At which share of O replaced by S does the bulk modulus of LiAgO (I4/mmm) reach 38.7 GPa, within 3.0 GPa? This was determined by PBE calculations in the unnamed code. Runs can be carried out at 0, 25, 50 and 100 % and at no other settings.

A first calculation at 0 % gives a value of 64.3 GPa. The value from the first run, taken at an end of the range, was too high. Since the search cannot go further in that direction, it proceeds to 25 %, where the value is 52.9 GPa. According to a straight line through the last two values, the target should be met at roughly 56 %. The run at 50 %, the nearest setting available, gives 45.5 GPa. Moving in the same direction, the search continues at 100 %, as the previous step fell short. The result is 31.4 GPa. The target of 38.7 GPa lies between the results for 50 % and 100 %, which are neighbouring settings, but neither result falls within the tolerance. The closer of the two is 50 %, with 45.5 GPa. Linear interpolation between the two results places the target at about 74 %.